Adjusting biaxial strain in the (001) plane to reach a chosen volume per atom in Ti5TlS8 (C2/m)

The task was to determine at which biaxial strain in the (001) plane Ti5TlS8 (C2/m) has a volume per atom of 18.28 Å³ to within 0.04 Å³. I answered it with PET-OMAD-S runs in UPET 0.3.1. Calculations can be carried out at -2.4, -1.2, 0, +1.2 and +2.4 % and at no other setting.

I started at 0 % and obtained 17.82 Å³.

At this point the result is too low. I know that stretching a crystal usually gives it more volume, so the next setting to try is +1.2 %. It gave 18.05 Å³.

From a straight line through the last two runs I expected the target near +2.4 %. The run at +2.4 %, the nearest setting, gave 18.29 Å³.

The result lies within the tolerance of the target, so no further runs are needed.